Using PBEsol in ABINIT, we look for the biaxial strain in the (001) plane at which Si3GeO8 (P-4) reaches a volume per atom of 15.464 Å³, allowing a deviation of 0.020 Å³. It is worth keeping in mind that the runs are limited to a fixed set of settings, namely 0, +0.5, +1 and +1.5 %.

A first calculation at 0 % yields 15.217 Å³.

As stretching a crystal usually gives it more volume, and the present value is too low, the search moves towards +0.5 %. With this setting we obtain 15.335 Å³.

From a straight line through the two latest points, the target should lie near +1.05 %. The closest setting available, +1 %, yields 15.451 Å³.

This agrees with the target within the tolerance, which concludes the search.